For TiTa2C3 (C2/m), we search for the strain along [100] under uniaxial stress that gives a volume per atom of 10.77 Å³ within 0.02 Å³. The calculations use PBE in SIESTA 5.4.2. Calculations are possible at -4.5, -3, -1.5 and 0 % and at no intermediate or further settings.

Our first run uses 0 % and returns 10.93 Å³.
The value so far is too high. Since stretching a crystal usually gives it more volume, the next run moves to -1.5 %, which gives 10.83 Å³.
A straight line through the last two runs reaches the target at about -2.4 %. The nearest available setting is -3 %, and it gives 10.73 Å³.
No available setting meets the target. The neighbours -3 % and -1.5 % bracket 10.77 Å³, yet both miss it by more than the tolerance. -3 % comes closest, at 10.73 Å³, and linear interpolation places the target near -2.4 %.